# Setting the density of YIr2Si2 (P4/nmm) through the strain along [001] under uniaxial stress

This section finds the strain along [001] under uniaxial stress that gives YIr2Si2 (P4/nmm) a density of 10.50 g/cm³. The tolerance is 0.01 g/cm³. r2SCAN calculations in VASP 6.6.1 are used. Only the settings -2.4, -1.2, 0, +1.2 and +2.4 % can be used.

At 0 %, the first run gives 10.58 g/cm³. The current result is too high. It is known that stretching a crystal usually lowers its density. This points to +1.2 %, which gives 10.55 g/cm³. A linear estimate from the last two runs puts the target near +3.2 %. We run at +2.4 %, the closest setting, and get 10.51 g/cm³. This value is within the tolerance of the target. The search took three runs in total.